# Adjusting the pressure to give SrZrAl2O6 (R32) a chosen density

For SrZrAl2O6 (R32), the task is to find the pressure at which the density comes to 5.274 g/cm³, give or take 0.020 g/cm³. The runs were done with PBE in VASP 6.6.1. One thing to be aware of is that the setting cannot be varied freely. Runs are possible at 0, 3, 6 and 12 GPa and at no other values.

At 0 GPa, the starting point, the result is 5.186 g/cm³.

The current result is too low, and pressure raises the density. Putting those two together, the next setting to try was 3 GPa. It gave 5.276 g/cm³.

This result is within the tolerance, which ends the search.